### A crystal with a given maximum zone-centre phonon frequency without LO shift among crystals of two elements

Which of 12 crystals of two elements has a maximum zone-centre phonon frequency without LO shift of 429.9 cm⁻¹, within 20.0 cm⁻¹? The maximum zone-centre phonon frequency without LO shift is calculated with Tersoff in LAMMPS, one candidate at a time.

The mean nearest-neighbour distance of every candidate is already known from earlier calculations. The table lists these values.

| candidate | structure | mean nearest-neighbour distance (Å) |
|---|---|---|
| Si7Ge | Pmm2 | 2.357 |
| Si7Ge5 | Cm | 2.375 |
| SiC2 | P-3m1 | 1.651 |
| SiGe | Imm2 | 2.377 |
| SiGe | Pmma | 2.382 |
| SiGe7 | P-43m | 2.425 |
| SiGe | R-3m | 2.376 |
| SiGe9 | R3m | 2.433 |
| Si5Ge | P-3m1 | 2.363 |
| Si5Ge | P3m1 | 2.359 |
| Si3C | R3m | 2.004 |
| Si3Ge | P3m1 | 2.364 |

Earlier results for crystals of two elements show that those with a larger mean nearest-neighbour distance mostly have a lower maximum zone-centre phonon frequency without LO shift. This guides the choice of the next candidate.

For the first candidate, Si7Ge5, the result is 511.7 cm⁻¹. Too high, so we move to a larger mean nearest-neighbour distance. For SiGe7, with 2.425 Å, the result is 411.3 cm⁻¹. The match is within the tolerance, so the search over crystals is complete.